**Finding the biaxial strain in the (111) plane that gives Ni (fcc) a chosen volume per atom**

This example asks at which biaxial strain in the (111) plane the volume per atom of Ni (fcc) equals 10.289 Å³, to within 0.010 Å³. We answer it by calculations in VASP with PBEsol. Calculations are available only at the following settings: -1.5, -1, -0.5 and 0 %.

The search begins at 0 %, where the result is 10.367 Å³.

The value so far is too high. Since stretching a crystal usually gives it more volume, the next setting should lie on the side this indicates, so we try −1 %. It gives 10.221 Å³.

If we draw a straight line through the last two results, it meets the target near −0.53 %. We run at −0.5 %, the closest setting available, and obtain 10.294 Å³.

This is within the tolerance of the target, so the search ends here.